### Finding the biaxial strain in the (0001) plane that gives MoN (NiAs type) a wanted Fermi velocity

Question: what biaxial strain in the (0001) plane gives MoN (NiAs type) a Fermi velocity of 6.977 ×10⁵ m/s, within 0.010 ×10⁵ m/s? Runs at several settings with RPBE in SIESTA 5.4.2 answer it. Before these calculations, the structures had been relaxed with PBEsol. Possible runs are restricted to the settings 0, +0.75, +1.5 and +2.25 %.

Starting at 0 %, the value comes out as 7.047 ×10⁵ m/s. Next run: +1.5 %, which gives 6.883 ×10⁵ m/s. It was chosen because the first run used a setting at one end of the range and gave too high a value, so all remaining candidates lie on one side. The linear estimate from the last two runs is about +0.64 %. The nearest setting that can be used is +0.75 %. It gives 6.978 ×10⁵ m/s. With this, the target 6.977 ×10⁵ m/s is met within the tolerance. The search is complete.